Let us find the share of Ta replaced by Nb at which TaNO (C2/m) reaches a density of 5.845 g/cm³, to within 0.200 g/cm³. We try settings one at a time, calculating each with SIESTA 5.4.2 at the PBEsol level. Only the settings 0, 25, 75 and 100 % are open to us, so we work with these.

The first run, at 0 %, gives 8.710 g/cm³. We began at one end of the range and got a value above the target. The search can only continue in one direction now. Trying 25 % gives 7.793 g/cm³.

The last two runs define a straight line that meets the target at around 78 %. At 75 %, the closest setting, we get 5.961 g/cm³. This is within the tolerance, so the search ends here.